This section follows a search for the biaxial strain in the (0001) plane that gives Co2Ni2RuSi10 (R-3m) a density of 5.148 g/cm³, within 0.010 g/cm³, the density being calculated with PBEsol in VASP. Only the settings -2, -1, 0, +1 and +2 % are open to calculation, which means that the value in question has to be located within this fixed set.

At 0 %, the starting point, the result is 5.221 g/cm³. It is known that stretching a crystal usually lowers its density. With the current value too high, this fixes the side on which the search must continue, and the run with +1 % returned 5.155 g/cm³. The value is within the tolerance, so the search stops at this point.